Target for PdO2 (rutile): a density of 6.95 g/cm³, within 0.01 g/cm³. I vary the pressure and calculate each setting with PW91 in SIESTA 5.4.2. I can only run the calculations at 0, 2, 4 and 8 GPa.

Starting point: 0 GPa, giving 6.88 g/cm³. Pressure raises the density. With the current value too low, that points me to 4 GPa, and the run there gives 7.02 g/cm³. The linear estimate from the last two runs is about 2.0 GPa. Nearest setting available: 2 GPa. Result: 6.95 g/cm³. That is inside the tolerance, and I need no further runs.

All runs described above are listed below in the order I made them.

| pressure (GPa) | density (g/cm³) |
|---|---|
| 0 | 6.88 |
| 4 | 7.02 |
| 2 | 6.95 |